## Solution: the share of O replaced by S needed for a given electronic permittivity of MgZn4O5 (Imm2)

At which share of O replaced by S does the electronic permittivity of MgZn4O5 (Imm2) reach 4.00, within 0.05? Calculations with r2SCAN in the unnamed plane-wave code answer this. The available settings are 0, 40, 60, 80 and 100 %, and no other values can be run.

At 100 %, the first calculation gives 5.05. Next comes 60 %, which gives 4.92. It is chosen because the first run, made at the extreme setting, gave a value that was too high, so only settings on the opposite side are left to try. The result improved without reaching the target. Continuing in the same direction to 0 % yields 3.97. No more runs are needed, since this result is within the tolerance of the target.